### Screening crystals that contain gallium for a target shear modulus

Using PBEsol in the unnamed code, we calculate the shear modulus of 8 crystals that contain gallium one by one until one reaches 14.44 GPa within 3.00 GPa.

Previous calculations supply the formation energy for each candidate, listed here.

<table>
<tr><th>candidate</th><th>formation energy (eV/atom)</th></tr>
<tr><td>AlGa2In2N5 (I-4m2)</td><td>-0.473</td></tr>
<tr><td>ScGaN2 (R-3m)</td><td>-1.080</td></tr>
<tr><td>Ga3In3SbAs5 (Cm)</td><td>-0.206</td></tr>
<tr><td>Al10GaInAs12 (Amm2)</td><td>-0.401</td></tr>
<tr><td>GaIn2Bi3 (I-4m2)</td><td>0.064</td></tr>
<tr><td>Sc2GaIn2N5 (R-3m)</td><td>-0.750</td></tr>
<tr><td>GaCdSbSe (R3m)</td><td>-0.335</td></tr>
<tr><td>TaGaO4 (C2/m)</td><td>-2.497</td></tr>
</table>

The choice follows a trend in earlier results for crystals that contain gallium: a higher formation energy usually comes with a lower shear modulus.

1. ScGaN2 comes first and gives 132.36 GPa.
2. Since the value lies above the target, we choose a higher formation energy and calculate GaIn2Bi3 (0.064 eV/atom), which gives 15.02 GPa.

That matches the target of 14.44 GPa, and the search stops after two runs.